The question addressed here is which biaxial strain in the (001) plane gives AlGa7As5P3 (Cm) a mean nearest-neighbour distance of 2.391 Å, to within 0.002 Å. Runs are carried out with PBEsol in Quantum ESPRESSO 7.5. Only the settings -1.6, -0.8, 0, +0.8 and +1.6 % are available for these runs.

Starting at +0.8 % yields 2.400 Å. It is known that stretching a crystal usually moves its atoms apart. With the present value too high, the search therefore moves to -0.8 %, which returns 2.384 Å.

On a linear estimate from the two most recent runs, the target lies near -0.10 %. A run at 0 %, the nearest available setting, gives 2.392 Å. The search therefore stops at 0 %, where the value of 2.392 Å meets the target of 2.391 Å. In all, three runs were needed.